# Search among crystals of two elements for a given density of states near the Fermi level

Using BLYP in SIESTA 5.4.2, candidates from 10 crystals of two elements are calculated one after another to find a density of states near the Fermi level of 0.987 states/eV per atom, within 0.030 states/eV per atom. Relaxation of the crystal structures had been done beforehand with r2SCAN. Already known for all candidates, the mean atomic mass is listed below.

```
candidate,structure,mean atomic mass (u)
LuAl3,P6_3/mmc,64
AlCu7,P-6m2,59
TiN,P6_3/mmc,31
NbN,wurtzite,53
Ag2Mo,Immm,104
CoMo2,I4/mcm,84
Nb3Ag4,I4/mmm,101
Ti3Ir,Pm-3n,84
NiSi,P2_13,43
Cu7Ag,P-6m2,69
```

For crystals of two elements, earlier results point to a link: a higher mean atomic mass usually comes with a higher density of states near the Fermi level. The search uses this as a guide.

A first calculation, for Cu7Ag, yields a density of states near the Fermi level of 0.325 states/eV per atom. Since the result is below the target, the next candidate has a higher mean atomic mass. The choice is Nb3Ag4 (101 u), which gives 0.697 states/eV per atom. Too low. Next comes Ag2Mo, whose mean atomic mass is higher, at 104 u, and its result is 0.999 states/eV per atom. With this result, the crystal sought has been found.